**ScTaP2 (P-3m1): biaxial strain in the (0001) plane required for a specified volume per atom**

Target: a volume per atom of 17.170 Å³ for ScTaP2 (P-3m1), within 0.030 Å³. Setting varied: biaxial strain in the (0001) plane. Each run is calculated with PBEsol in GPAW. The set of permitted settings is limited to 0, +1, +2 and +3 %.

The initial run is made at 0 % and gives 16.961 Å³. It is known that stretching a crystal usually gives it more volume. As the value so far is too low, +2 % is the appropriate next setting. It yields 17.355 Å³. From the last two runs, a linear estimate places the target at about +1.1 %. At +1 %, the nearest setting available, the result is 17.158 Å³. The target of 17.170 Å³ is met within the tolerance after three runs.